The question here is which of 9 crystals that contain tantalum has an elastic constant C11 of 267.51 GPa, within 10.00 GPa. The elastic constant C11 is calculated one candidate at a time with r2SCAN in the unnamed code. For each candidate, the mean nearest-neighbour distance is already known from previous calculations. The values are:

| candidate | mean nearest-neighbour distance (Å) |
|---|---|
| TaMo2N3 (R32) | 2.19 |
| TaPd (P4/nmm) | 2.69 |
| Ta2MoN3 (P-6m2) | 2.21 |
| Ta2WN3 (P-62m) | 2.05 |
| TaW2Mo (P4mm) | 2.75 |
| TaNb (P4/nmm) | 2.86 |
| Ta2Re3 (R-3m) | 2.73 |
| TiTaAl2 (P4/mmm) | 2.82 |
| TaCo6W (P-6m2) | 2.46 |

Among crystals that contain tantalum, a larger mean nearest-neighbour distance has mostly gone together with a lower elastic constant C11 in earlier results. The search uses this as a guide. Starting with TiTaAl2, we obtain an elastic constant C11 of 297.70 GPa. Since the value is too high, the next candidate is TaNb, with a larger mean nearest-neighbour distance of 2.86 Å. Its result is 263.52 GPa. This crystal therefore meets the requirement, which completes the search.